Search over strain along [010] under uniaxial stress for Sc2GeTe2S2 (Imm2). Target volume per atom: 25.486 Å³ within 0.020 Å³. Each run is an r2SCAN calculation in the unnamed plane-wave code. The available settings are -0.75, 0, +0.75 and +1.5 %. No others can be run.

Starting point: 0 %. Result: 25.178 Å³. Current value: too low. Since stretching a crystal usually gives it more volume, the search moves toward +0.75 %. The run at +0.75 % gives 25.329 Å³. A straight line through the last two runs reaches the target at about +1.53 %. The nearest available setting is +1.5 %. It gives 25.482 Å³. This is close enough. The search is complete after three runs.